# Matching the band gap of GaInSeS (single layer) to a target by changing the biaxial strain in its plane

We search for the biaxial strain in its plane that brings the band gap of GaInSeS (single layer) to 1.825 eV ± 0.005 eV. All runs use PBEsol in GPAW. Only the settings -0.75, 0, +0.75 and +1.5 % can be used.

At −0.75 %, the first run gives 1.865 eV. The first run used a setting at one end of the range. Its result was too high. Only settings on one side remain, so the next run uses +0.75 %. It gives 1.792 eV. A linear estimate from the last two runs puts the target near +0.07 %. We run at 0 %, the closest setting, and get 1.828 eV. That is close enough to 1.825 eV. No further runs are needed.